### Adjusting the volume per atom to reach a required band gap of ZnS (zinc blende)

The aim is to find the volume per atom that brings the band gap of ZnS (zinc blende) to 3.39 eV, with a tolerance of 0.02 eV. Runs were done with r2SCANh in VASP 6.6.1. Runs can only be performed at the following settings: 18.543, 18.938, 19.332, 19.554, 20.516 and 20.911 Å³.

At 19.332 Å³, a value of 3.45 eV is obtained. This is too high, and from one run the direction to go is not known, so a second run is made at 20.911 Å³. It gives 3.07 eV.

From a straight line through the two most recent results, the target should be met near 19.58 Å³. The run was made at 19.554 Å³, the nearest possible setting, giving 3.39 eV. This falls within the tolerance, so the search is complete after three runs.